### Which pressure gives Ga4As3P (Pm) the desired mean nearest-neighbour distance

We seek the pressure that brings the mean nearest-neighbour distance of Ga4As3P (Pm) to 2.393 Å. The tolerance is 0.001 Å. Calculations use PBEsol+D3 in GPAW. Calculations are available only at 0, 0.5, 1, 1.5 and 2 GPa.

The search begins at 0.5 GPa, with a result of 2.402 Å. So far the value is too high. The next setting is 1.5 GPa, chosen because pressure usually brings the atoms closer together. It gives 2.393 Å. This is within the tolerance of the target, so the search stops.